Calculations with PBE+D3(BJ) in GPAW determine at which pressure the minimum direct gap of SnC (P6_3mc) reaches 1.22 eV within 0.03 eV. The calculations use structures previously relaxed with PBEsol. Calculations are available only at 0, 4, 8, 12 and 16 GPa.

A first run at 0 GPa gives 1.04 eV.

The value from the first run, made at an extreme setting, is below the target. The search therefore moves to the settings on one side, starting with 8 GPa, which gives 1.36 eV.

From a straight line through the last two results, the target lies at about 4.5 GPa. We run at 4 GPa, the nearest setting available, and obtain 1.21 eV.

This is within tolerance of the target, and the search ends.